We want to find the biaxial strain in the (010) plane at which PdPtSi2 (Pmc2_1) has a volume per atom of 15.366 Å³, to within 0.030 Å³. The calculations use MACE-MPA-0 in MACE 0.3.16. Calculations can be done at 0, +1.2, +2.4 and +3.6 % and at no other settings.

Our first calculation is at 0 %, and it gives 14.983 Å³.

The current value is too low. From physics, stretching a crystal usually gives it more volume, so the search moves on to +2.4 %. The result is 15.350 Å³. That is within the tolerance, so the search ends here after two runs.